**Finding the pressure that gives SnPbSb2 (R3m) a chosen lattice parameter a**

At which pressure does the lattice parameter a of SnPbSb2 (R3m) come to 4.30 Å, within 0.01 Å? I used vdW-DF-C09 calculations in SIESTA 5.4.2 to find out. I can only run the calculation at the following settings: 0, 1, 2 and 3 GPa.

The first run, at 0 GPa, gives 4.44 Å.

The current value is too high. From physics, pressure usually shortens the lattice parameters. The next setting is therefore 2 GPa, and there the value is 4.31 Å.

This is within the tolerance, so I ended the search here.